# Which thickness of a hydrogen-capped film with (110) faces gives C (diamond) the wanted ionisation energy

I search for the thickness of a hydrogen-capped film with (110) faces at which the ionisation energy of C (diamond) comes to 3.20 eV, accepting a deviation of 0.04 eV. Each run is an r2SCAN+rVV10 calculation in VASP 6.6.1. The structures used here had already been relaxed with PBE. Only the following settings can be computed: 3.8, 6.3, 8.8 and 11.4 Å.

I start at 6.3 Å, which gives 3.38 eV.

Since the result is too high and a single run shows no direction, I add a run at 11.4 Å. It yields 3.10 eV.

Between 6.3 Å and 11.4 Å the result passes the target, so my next run is at 8.8 Å. It yields 3.19 eV.

I am now within the tolerance of the target and stop after three runs.